Goal: find, among 12 films with (010) faces, a crystal with an ionisation energy of 4.709 eV, within 0.090 eV. We run PBE in Quantum ESPRESSO 7.5 on one candidate at a time. For each candidate, the band gap is already known from earlier calculations, as shown in the table.

```
candidate           crystal structure                     film  band gap (eV)
HfSnO4(010)                      Cmmm                   10.3 Å          1.296
K6Au6Ge3Se8S4(010)                  –   10 Å, S at the surface          1.532
BiSb3Te4S2(010)                    Cm                    6.3 Å          0.212
Sb2Te2S(010)                     C2/m                    6.2 Å          0.254
K2Au2GeSe4(010)                     –  10 Å, Se at the surface          1.453
YSc2N3(010)                      Immm                    7.0 Å          0.214
ScHO2(010)                       Pnma                    4.9 Å          3.334
NaLiCl2O8(010)                   Amm2                    6.8 Å          5.499
BiSeI(010)                       Pnma                    4.2 Å          2.035
Na2MnCl4(010)                    Pbam                   12.0 Å          2.167
CuSbSe2(010)                     Pnma                    6.1 Å          0.760
TaNbO5(010)                        Cm                    5.8 Å          2.514
```

Looking at earlier results for films with (010) faces, we see that a larger band gap usually comes with a higher ionisation energy. That tells us where to look. First up is NaLiCl2O8(010): 7.695 eV. The value being too high, the search turns to K2Au2GeSe4(010), which has a smaller band gap (1.453 eV). Its calculated value is 5.101 eV. A linear estimate from the last two runs points to a band gap of around 0.842 eV. So next is CuSbSe2(010), at 0.760 eV, and the result is 4.951 eV. Since the result is above the target, we pick Sb2Te2S(010) with its smaller band gap of 0.254 eV. That gives 4.755 eV. So this is the crystal we were looking for.